## Screening crystals of space group Immm that contain chlorine for a target band gap

Among 12 crystals of space group Immm that contain chlorine, one with a band gap of 1.1 eV, within 0.2 eV, is sought. Calculations use PBEsol in GPAW, one candidate per run.

The table lists the mean nearest-neighbour distance of every candidate, taken from earlier calculations.

\begin{tabular}{lr}
\hline
candidate & mean nearest-neighbour distance (Å) \\
\hline
Rb2CdICl3 & 2.80 \\
Rb2CdI3Cl & 3.04 \\
Rb5Br2Cl3 & 3.29 \\
K5Br2Cl3 & 3.13 \\
GaSnCl5 & 2.41 \\
Ag5Br2Cl3 & 2.73 \\
RbK2Cl3 & 3.12 \\
Tl2BiAsCl8 & 2.62 \\
Na5Br2Cl3 & 2.82 \\
K3Na2Cl5 & 2.90 \\
Sr2Hf2SiCl5 & 2.66 \\
KNa2Cl3 & 2.81 \\
\hline
\end{tabular}

Earlier results for crystals of space group Immm that contain chlorine show that those with a larger mean nearest-neighbour distance mostly have a larger band gap. This guides the choice of the next candidate.

First run: Rb2CdI3Cl, giving 1.9 eV.

To bring the value down, K3Na2Cl5 (mean nearest-neighbour distance 2.90 Å, so smaller) is tried: 4.9 eV.

K3Na2Cl5 shifted the value the wrong way. Mean nearest-neighbour distance does not account for everything here. GaSnCl5 follows, chosen for its smaller mean nearest-neighbour distance of 2.41 Å. Result: 1.0 eV.

The target is met within the tolerance, and this crystal ends the search.